Setting the volume per atom of YZn (CsCl type) by strain along [001] under uniaxial stress

This search finds the strain along [001] under uniaxial stress that gives YZn (CsCl type) a volume per atom of 21.633 Å³, within 0.020 Å³. Each run is a PBEsol calculation in VASP. The accessible settings are limited to -3, -1.5, 0, +1.5 and +3 %.

A first calculation at 0 % returns 21.803 Å³. The value so far is too high. Since stretching a crystal usually gives it more volume, the next run uses -3 %, which gives 21.625 Å³. This is within the tolerance, so the search ends.